The aim is to find the share of Al replaced by Ga at which InAlN2 (P3m1) attains a lattice parameter c of 5.403 Å, to within 0.002 Å. Calculations with LDA in Quantum ESPRESSO provide the answer. We restrict the runs to 0, 33.3, 66.7 and 100 %, and no intermediate settings are computed.

Starting at 100 %, we find 5.451 Å.

With the first run at the edge of the range and its value too high, every remaining candidate lies on one side. The search turns to 66.7 % and obtains 5.432 Å.

The last step helps but does not reach the target. Moving on to 33.3 % yields 5.418 Å.

The direction is right, but the step falls short. At 0 %, further along, we obtain 5.402 Å.

This meets the target of 5.403 Å within the tolerance, so no further runs are needed.